We searched among 8 crystals that contain aluminium for one with a density of 6.81 g/cm³, within 0.20 g/cm³, calculating the density with PBE in VASP for one candidate at a time.

For all candidates, the mean atomic mass is available in advance and is summarized below.

| candidate | structure | mean atomic mass (u) |
|---|---|---|
| Mn6AlGaC2 | Fm-3m | 45.0 |
| VCr2AlO6 | R3 | 27.8 |
| Al3PN2 | P3m1 | 23.3 |
| Al2GaPtRu2 | Cmmm | 86.8 |
| AlGa2Bi2N | I-4m2 | 99.7 |
| Al2GaCl9 | P-3m1 | 36.9 |
| Al2Ga2Sb2AsP | Pm | 67.9 |
| Al2GaP3O12 | C2 | 22.7 |

Earlier results for crystals that contain aluminium show that those with a higher mean atomic mass mostly also have a higher density, and this trend guided the choice among the candidates.

For the first candidate, Al2Ga2Sb2AsP, we obtain a density of 4.32 g/cm³.

The value falls short of the target, and we therefore selected AlGa2Bi2N, whose mean atomic mass of 99.7 u is higher. Its calculation gives 6.73 g/cm³.

This candidate is accordingly the crystal in question, which brought the search to an end.